Selecting from crystals that contain tungsten by elastic constant C44

Among 12 crystals that contain tungsten, we look for one with an elastic constant C44 of 113.1 GPa within 7.0 GPa. PET-MAD-S 1.6 calculations in UPET 0.3.1 handle one candidate after the other. The following table lists the volume per atom for each candidate, taken from earlier calculations.

| candidate | structure | volume per atom (Å³) |
|---|---|---|
| Ru3WN4 | P-3m1 | 10.2 |
| RbWP2F | P4/mmm | 19.8 |
| TaNb2AlW4 | P4/mmm | 16.5 |
| Li6WSiS8 | P-42m | 26.6 |
| WMo3N4 | P-6m2 | 10.1 |
| TiNb3WC5 | R3m | 10.9 |
| HfWC | P3m1 | 13.8 |
| HfWN2 | P-6 | 11.6 |
| Ti3Cu2W | P4/mmm | 14.8 |
| WMoC | I-4m2 | 12.4 |
| Cs4WSnCl12 | P4/mmm | 30.8 |
| TiAlIrW | F-43m | 14.9 |

The search draws on a trend from earlier results: crystals that contain tungsten with a larger volume per atom mostly have a lower elastic constant C44. TaNb2AlW4 comes first and gives an elastic constant C44 of 95.6 GPa. To raise the value, the next candidate is Ti3Cu2W, with a smaller volume per atom of 14.8 Å³. It gives 62.1 GPa. Contrary to the rule of thumb, Ti3Cu2W moves the result away from the target, so the volume per atom does not tell the whole story. Since the value is too low, we move to a smaller volume per atom and calculate WMo3N4 (10.1 Å³), which yields 174.7 GPa. The last two results, joined by a straight line, point to a volume per atom of about 12.7 Å³. Of the candidates left, WMoC lies closest with 12.4 Å³. It gives 108.6 GPa. The result falls within the tolerance of the target, so this crystal is the one sought, found after four runs.